Question: at which biaxial strain in the (0001) plane does the mean nearest-neighbour distance of Li2TaNbO6 (R-3) reach 1.98 Å, within 0.01 Å? We answer it with calculations using PBE in VASP 6.6.1. The available settings are -1, 0, +1 and +2 %. There are no runs at any other setting.

The first run is at 0 % and gives 2.00 Å.

The value so far is too high. Since stretching a crystal usually moves its atoms apart, the next setting to try is -1 %, on the side that this points to. It gives 1.98 Å. That meets the target of 1.98 Å within the tolerance, which ends the search.